## Selecting from single layers that contain selenium by electron affinity

There are 10 single layers that contain selenium to choose from. The aim is an electron affinity of 3.71 eV, within 0.05 eV. Candidates are calculated one after the other with HSE06@PBE in GPAW 26.7.0. The geometries were not relaxed with the same method. They had been relaxed with r2SCAN+D3(BJ) in advance.

The table below gives the band gap of each candidate, taken from earlier calculations.

| candidate | band gap (eV) |
|---|---|
| WMo2Se6 | 1.97 |
| In2Se3 | 1.97 |
| W2SeS3 | 2.30 |
| ZrHf2Se6 | 1.40 |
| Bi2TeSe2 | 1.67 |
| WMoSe4 | 1.96 |
| AgSbP2Se6 | 2.28 |
| Sn4TeSe4S3 | 1.34 |
| GeAsSe | 2.75 |
| ZrHf3Se8 | 1.38 |

We draw on earlier results for single layers that contain selenium. In these, a larger band gap usually comes with a smaller electron affinity. The search is guided accordingly.

The starting candidate is Bi2TeSe2. The value obtained is 4.55 eV. Too high. We move to a larger band gap and select AgSbP2Se6, with 2.28 eV. There the value is 3.68 eV. The search is complete after two runs. This is the crystal sought.